### Which of the crystals that contain iodine has the wanted degree of spin polarisation near the Fermi level

Among 11 crystals that contain iodine, we want one with a degree of spin polarisation near the Fermi level of 77.77 %, give or take 3.00 %. The calculations use PBE in VASP and treat one candidate per run. For each candidate, the volume per atom is already available from earlier calculations. The values are as follows.

| candidate | structure | volume per atom (Å³) |
|---|---|---|
| K2OsI5Br | I4mm | 39.611 |
| Cs2MnCoI6 | P-3m1 | 40.937 |
| K3ErI6 | Fm-3m | 51.478 |
| CrCuAsI | R3m | 22.873 |
| ScV2IN2 | P-6m2 | 14.184 |
| MnTl2CoI6 | P-3m1 | 37.363 |
| MnNiPI | P3m1 | 18.435 |
| MnZnPI | P3m1 | 23.525 |
| Cs2IrI3Cl3 | R3m | 39.624 |
| CoPtAsI | P3m1 | 19.546 |
| V2SeI2O | P4mm | 24.708 |

Earlier results for crystals that contain iodine show that those with a larger volume per atom mostly have a higher degree of spin polarisation near the Fermi level. This guides which candidate to try next.

The first candidate is V2SeI2O, and its degree of spin polarisation near the Fermi level comes out as 14.67 %.

Since the value is too low, we pick Cs2IrI3Cl3, whose volume per atom is larger at 39.624 Å³. The calculation gives 78.36 %.

That settles it after two runs: this crystal is the one we were looking for.